Finding a crystal with a wanted formation energy among crystals that contain molybdenum

The question here is which of 13 crystals that contain molybdenum has a formation energy of -0.13 eV/atom, within 0.03 eV/atom. We calculate the formation energy one candidate at a time, with PBE in Quantum ESPRESSO. The table below lists the volume per atom of each candidate, taken from earlier calculations.

```
candidate	structure	volume per atom (Å³)
MoB	I4_1/amd	10.36
TaMoN2	Pmm2	10.55
Zr2HfMoC4	Cm	12.12
Rh6WMo	P-6m2	14.33
TiMoN	I-4m2	12.06
TiNb2Co8Mo	P-4m2	12.45
MoN	P6_3mc	10.10
Ti3Mo3C5	Cm	11.13
W4Mo	Fmmm	16.08
MnMoB2	I4_1md	9.46
Ta2WMo3	Amm2	16.53
IrMo2	fluorite	18.18
Li2ReMoO6	R-3	10.47
```

In earlier results for crystals that contain molybdenum, the formation energy was mostly higher where the volume per atom was larger. We use that to pick the next candidate.

First up is MoN. The calculation gives a formation energy of -0.43 eV/atom. Since we fell short, the next choice is TiMoN, with a larger volume per atom of 12.06 Å³. Its result is -0.82 eV/atom. The result for TiMoN moved away from the target, against the rule of thumb, so volume per atom is clearly not the only thing that matters. We need to go up, so we try W4Mo, whose volume per atom of 16.08 Å³ is larger. The calculation gives 0.00 eV/atom. Above target. Going to a smaller volume per atom, we calculate TiNb2Co8Mo (12.45 Å³) and get -0.12 eV/atom. This is the crystal we were looking for, and the search ends here.